Here the strain along [001] under uniaxial stress serves as the setting to be tuned. The goal is a transverse strain of 0.265 % for TiPd3 (Cu3Au type), within 0.060 %, as calculated with LDA in Quantum ESPRESSO. The calculations are available only at the following settings: -1.6, -0.8, +0.8 and +1.6 %.

At -1.6 %, the result is 0.585 %.

The value obtained so far was too high. It is known that a crystal that is stretched in one direction usually shrinks across it. The next run therefore used -0.8 %, on the side this points to. It gave 0.289 %.

The result meets the target of 0.265 % within the tolerance. No further run is needed, and the search ends after two runs.